Among 10 crystals that contain gallium, which one has a band gap of 3.002 eV? The tolerance is 0.100 eV. Candidates are calculated one after another with HSE06@PBE in GPAW. The crystal structures were relaxed beforehand with r2SCAN.

The known mean atomic mass of each candidate is given in the following table.

```
candidate   structure  mean atomic mass (u)
ZnAlGaO4          I-4                  32.3
Ga2TeS2        I4_1md                  66.2
Ga5InP6            Cm                  54.1
AlGaCdS4          I-4                  48.2
LuAlGa2O6          R3                  43.7
ZnGa2S4         I-42m                  47.6
Al3GaH12         R-3m                  10.2
Ga3AlN4          P3m1                  36.5
Al2Ga3Sb5        Imm2                  87.2
Li4AlGa3O8         P1                  24.5
```

Earlier results indicate a rule for crystals that contain gallium. Those with a higher mean atomic mass mostly show a smaller band gap. The search relies on this rule.

The first candidate is Ga3AlN4. Its band gap comes out as 3.630 eV.

The target is lower than this result. A candidate with a higher mean atomic mass is therefore chosen. ZnGa2S4, at 47.6 u, gives 3.066 eV.

This matches the target of 3.002 eV within the tolerance. It is the crystal that was sought.